Task: find the thickness of a hydrogen-capped film with (11-20) faces that brings the electron affinity of Si2GeSn (R3m) to 3.053 eV. The result may deviate by 0.030 eV. We compute with PBEsol in VASP 6.6.1. The search is limited to the settings 4.1, 6.1, 8.1 and 10.2 Å.

First run: at 6.1 Å, the value is 3.392 eV. The value lies above the target. The direction is not yet known. So we try 10.2 Å, which gives 3.617 eV.

This moved away from the target. We turn around and try 4.1 Å. The value is 3.061 eV. The target of 3.053 eV is met within the tolerance. The search stops here.